Finding the pressure at which BaF2 (fluorite) reaches a target density

The aim is to find the pressure at which BaF2 (fluorite) has a density of 5.11 g/cm³, to within 0.03 g/cm³. The runs use PBE+D3(BJ) in GPAW 26.7.0. Calculations can be done at 0, 2, 4, 6 and 8 GPa and at no other setting.

The first run, at 0 GPa, gives 4.81 g/cm³.
We are too low at the moment. Since pressure raises the density, 4 GPa is the sensible next step. It comes out at 5.12 g/cm³.
Close enough to the target of 5.11 g/cm³. The search ends after two runs.